### A target density among crystals that contain caesium

Among 12 crystals that contain caesium, we look for a density of 3.906 g/cm³ with a tolerance of 0.200 g/cm³. The density of each candidate is calculated with PBE+D3 in CP2K, one at a time. For every candidate, the mean atomic mass is already known. It is listed in the table below.

```
candidate             structure  mean atomic mass (u)
CsPbI3         cubic perovskite                144.16
Cs2GeSnBr3Cl3              Pmmm                 80.32
Cs2NaBiI6                P4/mmm                125.92
CsLaS2                     R-3m                 83.98
Cs4As3Cl3                    Cm                 86.28
CsPbBr3        cubic perovskite                115.96
CsAu2                    P6/mmm                175.62
Cs2BaPbBr6               P4/mmm                108.98
CsBi2               cubic Laves                183.62
Cs2BaPbCl6               P4/mmm                 82.30
CsCdF3         cubic perovskite                 60.46
Cs2LiInBr6                Fm-3m                 86.70
```

To decide which candidate to try, we use what is known about crystals that contain caesium. Earlier results show that those with a higher mean atomic mass mostly have a higher density.

The first calculation is for Cs2NaBiI6 and gives 4.362 g/cm³. The value exceeds the target, so a crystal with a lower mean atomic mass comes next. For CsPbBr3, with 115.96 u, the result is 4.614 g/cm³. For CsPbBr3, the value went the wrong way, contrary to the rule of thumb. This shows that the mean atomic mass is not the only factor. We continue. To lower the result, we choose a lower mean atomic mass. The candidate Cs2BaPbBr6 (108.98 u) gives 3.938 g/cm³. No further crystals need to be checked, because this result is within the tolerance. This crystal is the one that was looked for.